Finding a crystal of the required elastic constant C12 among crystals with the antifluorite structure

This search goes through 11 crystals with the antifluorite structure one at a time, calculating the elastic constant C12 with PBEsol in VASP, until one reaches 98 GPa within 5 GPa.

The table below gives the formation energy of every candidate, taken from earlier calculations.

| candidate | formation energy (eV/atom) |
|---|---|
| K2Te | -0.9972 |
| Ga2Au | -0.2502 |
| In2Cu | -0.0280 |
| Rh2Sb | -0.2934 |
| Rh2Bi | 0.1720 |
| Al2Ru | -0.2918 |
| Ti2Co | -0.0429 |
| V2Ni | 0.4912 |
| Ga2Pd | -0.4436 |
| Ti2Ni | 0.0642 |
| Rb2Se | -1.0573 |

Previous results suggest that, for crystals with the antifluorite structure, the elastic constant C12 is mostly higher where the formation energy is higher. Candidates are picked with this in mind.

The first candidate is V2Ni, and its elastic constant C12 comes out as 159 GPa. That is too high, so a crystal with a lower formation energy is next: Ti2Co, whose formation energy is -0.0429 eV/atom. It gives 97 GPa. This crystal meets the target of 98 GPa, so no further candidates need checking.